This search goes through 13 films with (010) faces until one reaches an ionisation energy of 7.646 eV within 0.100 eV. Calculations use HSE06@PBE in GPAW 26.7.0, one candidate at a time. Before these calculations, all structures had been relaxed with PBEsol.

The table lists the band gap of each candidate, taken from earlier calculations.

```
candidate        crystal structure    film  band gap (eV)
NbNO(010)                   P2_1/c  10.0 Å           1.93
Bi3SbTe3S3(010)                 Cm   4.2 Å           2.40
Mg3ZnO4(010)                  C2/m   4.5 Å           2.33
BiF3(010)                     Pnma   3.6 Å           5.68
MgZnO2(010)                     Cm   4.9 Å           3.87
Ge2N2O(010)                     Cc   5.4 Å           3.91
NaBiS2(010)                   Fdd2   5.8 Å           1.54
GeTe2O6(010)                P2_1/c  13.8 Å           4.02
AlGa3As2P2(010)                 Cm   7.9 Å           1.78
AlGaInN3(010)                   Cm   6.5 Å           2.33
LiC(010)                      Immm  16.9 Å           4.00
Ga3AlN4(010)                    Cm   7.9 Å           3.22
GeSnS2(010)                     Cm   7.8 Å           1.36
```

For films with (010) faces, earlier results link a larger band gap to a higher ionisation energy in most cases. This trend guides which candidate is tried next.

We start with NaBiS2(010). Its ionisation energy comes out as 5.247 eV. Since the value is too low, we choose Ge2N2O(010), whose band gap is larger at 3.91 eV. The result is 7.807 eV. From a linear estimate, the target lies at a band gap of about 3.76 eV. Among the candidates left, MgZnO2(010) is closest with 3.87 eV, giving 7.052 eV. The search was aimed at 7.646 eV and is now closed without a result. Going by the results and the rule used to pick candidates, the band gap should lie between 3.87 eV and 3.91 eV. No untried candidate sits in that interval. The best approach came from Ge2N2O(010), with 7.807 eV.